Here the task is to find which biaxial strain in the (001) plane gives CrFeB8 (P2/m) a volume per atom of 7.18 Å³, within 0.03 Å³, and MACE-MPA-0 calculations in MACE do the work. Keep in mind, though, that runs are possible at -2.4, -1.2, 0, +1.2 and +2.4 % and nowhere in between.

We start at 0 %, which gives 7.29 Å³.

What we have so far is too high. Physics helps here: stretching a crystal usually gives it more volume. Following that, the next setting is -1.2 %, and it gives 7.16 Å³.

That is close enough, and with two runs made the search is finished.